# Matching a required formation energy across crystals of space group P4/nmm that contain phosphorus

Using r2SCAN in the unnamed plane-wave code, we calculated the formation energy for one candidate at a time in order to find which of 11 crystals of space group P4/nmm that contain phosphorus reaches -0.917 eV/atom within 0.050 eV/atom.

Values of mean nearest-neighbour distance for each candidate, taken from earlier calculations, are listed below.

\begin{tabular}{lr}
\hline
candidate & mean nearest-neighbour distance (Å) \\
\hline
LaMnPO & 2.41 \\
YPt2SnP & 2.65 \\
CaCdPF & 2.53 \\
ThNi2P2 & 2.45 \\
Lu2BiP & 2.72 \\
BaCdPF & 2.67 \\
CaMnPF & 2.36 \\
SrSnP & 2.66 \\
SrMnPF & 2.45 \\
TaSiP & 2.55 \\
ThPS & 2.89 \\
\hline
\end{tabular}

For crystals of space group P4/nmm that contain phosphorus, previous calculations indicate that those with a larger mean nearest-neighbour distance mostly also have a higher formation energy, and the next candidate was chosen on this basis.

1. CaMnPF was calculated first, with a formation energy of -2.100 eV/atom.
2. To raise the value, a candidate with a larger mean nearest-neighbour distance was selected. SrSnP, with 2.66 Å, gave -0.878 eV/atom.

This crystal thus satisfies the target of -0.917 eV/atom and concludes the search.